### Finding the biaxial strain in the (10-10) plane at which Cr2AlC (P6_3/mmc) has the desired density

Calculations with LDA, run in CP2K, are used to find the biaxial strain in the (10-10) plane that gives Cr2AlC (P6_3/mmc) a density of 5.683 g/cm³ within 0.020 g/cm³. Only the settings -2, -1, 0, +1 and +2 % are available for runs.

At -1 %, the first calculation yields 5.752 g/cm³. It is known that stretching a crystal usually lowers its density. With the current value too high, this points to 0 % as the next setting, which gives 5.670 g/cm³. This value meets the tolerance, and no further runs are needed.